The aim is the pressure that brings the band gap of BaSnO3 (cubic perovskite) to 0.91 eV, within 0.03 eV. Calculations with PBE in the unnamed plane-wave code answer this. Computations were restricted to -2, -1, 0, 0.3 and 5 GPa.

We start at 0 GPa, which gives 0.48 eV. Too low, but with one run the direction is unknown. A second run at 0.3 GPa gives 0.51 eV. From a straight line through the last two results, the target lies at about 4.30 GPa. We run at 5 GPa, the nearest setting available, and obtain 0.90 eV. This meets the target within tolerance, which ends the search.